I looked for the pressure at which the volume per atom of Al3Ga4InSb8 (R3m) hits 29.910 Å³ (tolerance 0.100 Å³), using CHGNet 0.3.0 in the chgnet package. Runs are only available at 0, 1, 2 and 4 GPa.

I started at 2 GPa and got 29.237 Å³.

The value is too low, and since pressure lowers the volume per atom, the next run uses 1 GPa. It gives 29.874 Å³. This is within the tolerance, and the search is done.